Which biaxial strain in the (0001) plane gives CdS (P3m1) the density we want?

At which biaxial strain in the (0001) plane does the density of CdS (P3m1) reach 4.94 g/cm³, to within 0.02 g/cm³? Calculations with Stillinger-Weber in LAMMPS 22 Jul 2025 can answer that. Runs are possible at -3, -1.5, 0, +1.5 and +3 %, and at no other settings.

Starting at 0 %, the calculation gives 4.83 g/cm³.

It is well established that stretching a crystal usually lowers its density. Given that the current value is too low, -1.5 % is the natural next choice, and it yields 4.94 g/cm³.

This lands close enough to the target of 4.94 g/cm³, and the search stops there.